## Search among crystals that contain ruthenium by mean nearest-neighbour distance

Calculations with SevenNet-l3i5 in SevenNet are made, candidate by candidate, to find which of 14 crystals that contain ruthenium reaches a mean nearest-neighbour distance of 2.540 Å within 0.020 Å. The table below lists the known mean atomic mass of each candidate.

```
candidate,mean atomic mass (u)
FeRuSiP (Pm),53.99
RuSi (CsCl type),64.58
NiRuGe4 (R-3m),75.05
Rh3Ru5 (Im-3m),101.76
Ti2AlRu3 (P4/mmm),70.99
Pt2Ru3 (I4/mmm),138.67
CoNiRu (I4mm),72.90
Ni7Ru (Im-3m),63.99
CoRuSi2Sb2 (R3m),76.62
Cd2Ru2O7 (Fd-3m),49.00
La3Al2RuO9 (P4/mmm),47.72
Ni3Pd2RuSi3 (Amm2),63.80
CaCu3Ru4O12 (Im-3),41.35
BaRu2PbO6 (I-42m),64.27
```

Earlier results for crystals that contain ruthenium show that those with a higher mean atomic mass mostly have a larger mean nearest-neighbour distance. For crystals that contain ruthenium, this is used to guide the choice. The first candidate is CoNiRu, with a calculated mean nearest-neighbour distance of 2.499 Å. As the last value lies below the target, CoRuSi2Sb2, with a higher mean atomic mass of 76.62 u, follows. It yields 2.528 Å. This is the crystal that was looked for. The search is concluded after two runs.